**Identification of a crystal with a specified Fermi velocity among crystals of space group R3m that contain phosphorus**

PBE calculations in GPAW are used to identify, among 10 crystals of space group R3m that contain phosphorus, a crystal whose Fermi velocity equals 6.967 ×10⁵ m/s within 0.100 ×10⁵ m/s. One candidate is calculated at a time.

Below, the candidates are given with the mean nearest-neighbour distance known from earlier calculations.

| candidate | mean nearest-neighbour distance (Å) |
|---|---|
| SnPbAsP | 2.7129 |
| ZnSiSbP | 2.4353 |
| Hg2PCl | 2.5814 |
| HgRuP2 | 2.3114 |
| NbVPC | 2.2219 |
| InBAsP | 2.2225 |
| MgIrP2 | 2.3231 |
| SnPbBiP | 2.8039 |
| SnPbSbP | 2.7759 |
| CaHfPN | 2.4517 |

In previous results for crystals of space group R3m that contain phosphorus, the mean nearest-neighbour distance and the Fermi velocity tend to rise together, so a larger mean nearest-neighbour distance is taken to indicate a higher Fermi velocity when candidates are selected. The first candidate, SnPbSbP, yields a Fermi velocity of 7.089 ×10⁵ m/s. The result lies above the target, and the next candidate is therefore SnPbAsP, whose mean nearest-neighbour distance is smaller at 2.7129 Å. A value of 6.880 ×10⁵ m/s is obtained. With this value, the target of 6.967 ×10⁵ m/s is reached, and this crystal was taken as the answer after two runs.